### Which biaxial strain in the (010) plane gives SiGe11 (Cm) the wanted volume per atom

Which biaxial strain in the (010) plane puts the volume per atom of SiGe11 (Cm) at 22.741 Å³, allowing 0.030 Å³ either way? Runs with Tersoff in LAMMPS 22 Jul 2025 provide the answer. The calculations could be run only at -1, -0.5, 0, +0.5 and +1 %.

A first run at 0 % returns 22.393 Å³. The value stands too low at this point. Because stretching a crystal usually gives it more volume, the right move is clear. The search goes to +1 %. There it finds 22.744 Å³. That is within the tolerance, so the search ends here. By interpolation, the value would hit 22.741 Å³ exactly at roughly +0.991 %.